This search covers 13 films that contain tin. The goal is a surface energy of 2.3 J/m², within 0.1 J/m². Each candidate is calculated in turn with PBE in VASP. The following values of the mean nearest-neighbour distance were calculated earlier. There is one per candidate.

```
candidate         crystal structure    film  mean nearest-neighbour distance (Å)
SrSnO3(100)                    Pnma  11.6 Å                                 2.14
Sn3Te2Se(11-20)               P-3m1   8.9 Å                                 2.90
AgSnSe2(11-20)                 R-3m   6.1 Å                                 2.70
LuAuSn(110)            half-Heusler   9.4 Å                                 2.85
MgSnN2(11-20)                 P-6m2   7.5 Å                                 2.12
SnO2(001)                  I4_1/amd   5.2 Å                                 2.09
Sc2Ni2Sn(100)                P4/mbm   7.1 Å                                 2.58
MgSnTeC(11-20)                  R3m   3.9 Å                                 2.25
Si5SnC6(10-10)                 P31m   4.8 Å                                 1.83
SiSnC2(110)                   I-42d   6.7 Å                                 1.91
Ge2Sn2Te3Se(010)                 Cm  10.8 Å                                 2.76
HfSnO4(010)                  P2_1/m   3.5 Å                                 2.00
SnS(110)                       Pnma   9.5 Å                                 2.55
```

Among films that contain tin, a larger mean nearest-neighbour distance usually goes with a lower surface energy. The search uses this to pick the next candidate. The first crystal tried is Sc2Ni2Sn(100), with a surface energy of 1.4 J/m². The value falls short of the target. The search moves to a smaller mean nearest-neighbour distance. MgSnN2(11-20) has 2.12 Å and gives 1.0 J/m². MgSnN2(11-20) did not follow the tendency. Its result is further from the target. The mean nearest-neighbour distance is not the whole story, and the search goes on. To bring the value up, the next choice has a smaller mean nearest-neighbour distance: Si5SnC6(10-10), at 1.83 Å, giving 2.5 J/m². The linear estimate for the mean nearest-neighbour distance is about 1.87 Å. Of the remaining crystals, SiSnC2(110) is closest, at 1.91 Å. The value is 2.2 J/m². This crystal is the one that was searched for.